We search for the share of Sn replaced by Bi that brings the lattice parameter a of SnSe (rock salt) to 6.0660 Å, allowing 0.0020 Å, using PET-OMat-S in UPET. Calculations can be done at 0, 6.25, 12.5 and 25 % only, which sets the resolution of the answer.

We start at 0 % and obtain 6.0567 Å. Run one was made at the edge of the available settings. Its value was too low, which leaves settings on one side only. Setting 12.5 % comes next and gives 6.0735 Å. A linear estimate from the last two runs puts the target near 6.9 %. We run at 6.25 %, the closest available setting, and obtain 6.0656 Å. That meets the target of 6.0660 Å within the tolerance. The search ends after three runs.